Using HSE06 in the unnamed plane-wave code, we look for the pressure that brings the band gap of InAs (wurtzite) to 0.292 eV, within 0.020 eV. Before any of this, the structures had been relaxed with a different method, PBE. Now, runs can be done at 0, 1, 2 and 3 GPa, but not at any other setting.

First we try 0 GPa. That gives 0.177 eV. An extreme setting was tried first, and its value is too low. The search therefore moves to the remaining side, starting with 2 GPa, which yields 0.396 eV. A straight line through the last two runs reaches the target at about 1.1 GPa. The nearest setting we can use is 1 GPa, and it gives 0.290 eV. That is within the tolerance of the target, so the search stops here.